For HfSn3S8 (single layer), the share of S replaced by Te is sought at which the mean nearest-neighbour distance equals 2.7487 Å within a tolerance of 0.0200 Å. The calculations are done with PBEsol in VASP. Runs are possible at 0, 25, 50, 75 and 100 %, and at no intermediate or other setting.

The initial calculation at 25 % yields 2.5943 Å.

The value is too low, and with only one run the direction is undetermined. The second run, at 75 %, gives 2.7421 Å.

The result agrees with the target of 2.7487 Å within the tolerance, so the search is complete after two runs.